### Sr4CaO5 (I4/m): the share of Sr replaced by Ba that gives a chosen volume per atom

Search over share of Sr replaced by Ba for Sr4CaO5 (I4/m). Target volume per atom: 19.04 Å³ within 0.20 Å³. Each run is an HSEsol+SOC calculation in the unnamed plane-wave code. The available settings are 0, 25, 50, 75 and 100 %. No others can be run.

Starting point: 75 %. Result: 18.31 Å³.

The value lies below the target. A second run at 100 % should show the direction. It gives 19.06 Å³. This is within the tolerance. The search ends here.